Among 10 films that contain cadmium, we look for one with an ionisation energy of 5.08 eV, to within 0.03 eV. Calculations use PBEsol in Quantum ESPRESSO, one candidate per run.

The table below lists the mean nearest-neighbour distance for each candidate, taken from earlier calculations.

```
candidate,crystal structure,film,mean nearest-neighbour distance (Å)
CdHgTeS(11-20),P3m1,6.6 Å,2.5516
CdHg4Te5(100),I-4m2,4.6 Å,2.7514
AlInCdO4(11-20),R3m,5.0 Å,1.9390
Cd2PCl(11-20),P3m1,4.3 Å,2.4544
Cd3Te2Se(10-10),–,"12 Å, Se at the surface",2.6909
Cd4HgTe5(100),Imm2,4.6 Å,2.7458
BeCdSeS(11-20),R3m,7.7 Å,2.1887
CdS(10-10),wurtzite,3.6 Å,2.4426
CdSe2O5(001),C2/c,13.1 Å,1.7714
Cd2Hg2Te3Se(11-20),P3m1,11.3 Å,2.7214
```

Among films that contain cadmium, a larger mean nearest-neighbour distance has mostly gone with a lower ionisation energy in earlier results, and this guides which candidate we try.

For Cd4HgTe5(100), the first crystal calculated, the ionisation energy is 5.29 eV. The last value is too high. A larger mean nearest-neighbour distance points to CdHg4Te5(100), at 2.7514 Å, which gives 5.07 eV. The value is within the tolerance, so the search ends with this crystal after two runs.